**Matching a required substitution energy within lead-doped crystals**

I want to find which of the 11 lead-doped crystals reaches a substitution energy of 1.868 eV, within 0.030 eV. To answer this I calculate one candidate at a time with PBE in GPAW 26.7.0. For each candidate, the distance to the site's neighbours is known from earlier calculations:

```
candidate,crystal structure,defect,mean distance to neighbours (Å)
AlGaSbAs,R3m,"Pb-doped, cell of 28 atoms",2.881
YAl2,cubic Laves,"Pb-doped, cell of 24 atoms",2.935
Ga2In2SeS3,Pm,"Pb-doped, cell of 32 atoms",2.787
AlInAs2,P-4m2,"Pb-doped, +3% biaxial strain in the (001) plane, cell of 32 atoms",2.830
SiSnC2,P3m1,"Pb-doped, cell of 36 atoms",2.213
Cu2ZnSnS4,I-4,"Pb-doped, cell of 32 atoms",2.779
Al,P6_3/mmc,"Pb-doped, cell of 36 atoms",2.994
GaInS3,Cm,"Pb-doped, cell of 30 atoms",2.663
Al2InAs3,P3m1,"Pb-doped, −1% biaxial strain in the (0001) plane, cell of 24 atoms",2.757
YAgF4,R-3m,"Pb-doped, cell of 24 atoms",2.517
AlInCu2S4,I-4,"Pb-doped, cell of 32 atoms",2.793
```

Earlier results for lead-doped crystals show that those with a larger distance to the site's neighbours mostly have a lower substitution energy. This relation guides the choice among the candidates. The first candidate is Pb-doped YAgF4, with a substitution energy of 7.963 eV. The value lies above the target, which points to a larger distance to the site's neighbours. The next candidate is Pb-doped Al, with 2.994 Å, and it yields 1.478 eV. A straight line through the last two results puts the target at a distance to the site's neighbours of about 2.965 Å. Of the remaining candidates, Pb-doped YAl2 comes nearest (2.935 Å), and it gives 0.801 eV. With Pb-doped YAl2 the result moved away from the target. So distance to the site's neighbours alone does not settle it, and I continue. Since the result is below the target, I picked a crystal with a smaller distance to the site's neighbours: Pb-doped AlInCu2S4, at 2.793 Å. It gives 1.878 eV. That matches the target of 1.868 eV, and the search ends after four runs.